The aim is a substitution energy of 4.584 eV, within 0.200 eV, among 12 aluminium-doped crystals. Each candidate gets its own PBEsol calculation in the unnamed code. Changes in volume per atom for each candidate, from earlier calculations:

```
candidate  crystal structure                      defect  change in volume (%)
HfNi2Si2              I4/mmm  Al-doped, cell of 25 atoms                   1.3
Ge3N4                   P31c  Al-doped, cell of 28 atoms                   0.3
VB2                   P6/mmm  Al-doped, cell of 24 atoms                   5.6
MnSi2O5                 C2/c  Al-doped, cell of 32 atoms                   2.1
Si5SnC6                   Cm  Al-doped, cell of 48 atoms                  −1.4
NiRuSi                    Pm  Al-doped, cell of 24 atoms                   1.4
CsGeBr3                  R3m  Al-doped, cell of 35 atoms                  −1.9
CuIrGeS4                Imma  Al-doped, cell of 28 atoms                  −0.3
Si5Sn                  P-3m1  Al-doped, cell of 36 atoms                   0.3
MgZn5O6                 P3m1  Al-doped, cell of 36 atoms                   0.0
Zn3Pt3Ge2                 Pm  Al-doped, cell of 32 atoms                   0.3
GaBiTeO6                P312  Al-doped, cell of 54 atoms                  −0.5
```

For aluminium-doped crystals, past results show a larger change in volume per atom usually together with a higher substitution energy. Candidates are picked accordingly.

The search starts with Al-doped GaBiTeO6, whose substitution energy comes out at −2.926 eV. Below target, so the next pick is Al-doped VB2, whose change in volume per atom, 5.6 %, is larger. Result: 4.582 eV. Found it. This crystal meets the tolerance after two runs.